### Tuning the uniaxial stress of HfTiCN (P4/mmm) by strain along [001] under uniaxial stress

Looking for the strain along [001] under uniaxial stress that gives HfTiCN (P4/mmm) a uniaxial stress of -7.961 GPa (within 1.000 GPa). Using PBE in CP2K 2026.2. Settings are limited to -1.6, -0.8, +0.8 and +1.6 %. Other values cannot be run.

First calculation at -1.6 % gives -9.793 GPa.

The result is too low. From physics, more stretching needs more tensile stress. So the search goes to -0.8 %. It gives -4.666 GPa.

Target -7.961 GPa sits between -1.6 % and -0.8 %. No available setting in between. Neither result is within the tolerance. Closest: -1.6 %, -9.793 GPa. Straight-line estimate for the target: about -1.31 %.